The task is to determine at which biaxial strain in the (001) plane the minimum direct gap of Zn2Cd2Te2SeS (Amm2) comes to 0.402 eV within 0.004 eV. Each run is a PBEsol calculation in VASP 6.6.1. The setting cannot be varied freely here, because results can be obtained at -2.4, -1.6, -0.8 and 0 % and at no other values.

Our first run is made at 0 %, and it gives 0.452 eV.
The first run sat at the very edge of the available settings, and its value came out too high. That leaves only one direction in which to move, so the next run uses −0.8 %. The result is 0.428 eV.
The straight line through the two latest runs meets the target at about −1.67 %. Taking the nearest available setting, −1.6 %, we find 0.401 eV.
The result is within the tolerance of the target, so we stop here, having made three runs.